To find the biaxial strain in the (001) plane at which Si3C5 (P-43m) attains a maximum zone-centre phonon frequency without LO shift of 929.29 cm⁻¹, within 2.00 cm⁻¹, we performed a series of WC calculations with GPAW. Since runs are possible only at -2.25, -1.5, -0.75 and 0 %, the answer is restricted to these values.

Starting at 0 %, we obtain 892.05 cm⁻¹. With the first run at the edge of the range giving too low a value, the search could continue in one direction only, and the run at -0.75 % then gave 904.61 cm⁻¹. The straight line defined by the last two results crosses the target at approximately -2.22 %, so the next run was made at -2.25 %, the nearest available setting. It yields 929.36 cm⁻¹. This is close enough to the target of 929.29 cm⁻¹ to fall within the tolerance, which ended the search.